Calculations with LDA, run in CP2K 2026.2, are used here to find which of 11 crystals with the Heusler structure has a degree of spin polarisation near the Fermi level of 91.4 %, within a tolerance of 3.0 %, testing one candidate at a time. The crystal structures used here had been relaxed beforehand with a different method, PBEsol.

The mean atomic mass needs no new calculation, since it is known for every candidate. Here it is.

```
candidate  mean atomic mass (u)
MnNi2Ge                      61
GaFeCo2                      61
TiCo2Sn                      71
MnCo2Si                      50
AlFe2Sn                      64
MnNi2Sn                      73
CrAlCo2                      49
AlFeCo2                      50
VCo2Sn                       72
CrGaCo2                      60
MnAlCo2                      50
```

In earlier results for crystals with the Heusler structure, the mean atomic mass and the degree of spin polarisation near the Fermi level have mostly moved in opposite directions, so that a higher mean atomic mass meant a lower degree of spin polarisation near the Fermi level. The search follows this trend. First in line is GaFeCo2, with a result of 37.5 %. This is too low, so the next candidate should have a lower mean atomic mass: CrAlCo2, with 49 u. It gives 98.4 %. To bring the value down toward the target, we take MnCo2Si, with a higher mean atomic mass of 50 u. Its result is 98.5 %. Against expectation, the result for MnCo2Si is further from the target than before. The mean atomic mass is only part of the story, and the search proceeds. To bring the value down toward the target, we take CrGaCo2, with a higher mean atomic mass of 60 u. Its result is 92.2 %. This result is within the tolerance, and so this crystal is the answer to the search.